Which of 11 crystals with the wurtzite structure has a lattice parameter a of 4.21 Å, within 0.04 Å? To answer this, the lattice parameter a of one candidate after another is calculated with SCAN in VASP. The following table lists the candidates together with their known mean atomic mass.

| candidate | mean atomic mass (u) |
|---|---|
| CdTe | 120.0 |
| InP | 72.9 |
| SiGe | 50.4 |
| YSe | 83.9 |
| InN | 64.4 |
| AlP | 29.0 |
| ZnS | 48.7 |
| HgS | 116.3 |
| LiI | 66.9 |
| BN | 12.4 |
| MgS | 28.2 |

Earlier results for crystals with the wurtzite structure show that those with a higher mean atomic mass mostly have a larger lattice parameter a. This trend guides the choice of the next candidate. The first candidate is InN, and its lattice parameter a comes out as 3.54 Å. As the result falls short of the target, we turn to a crystal with a higher mean atomic mass, namely HgS (116.3 u), which yields 4.17 Å. That value is close enough to the target of 4.21 Å, so this crystal is the one sought.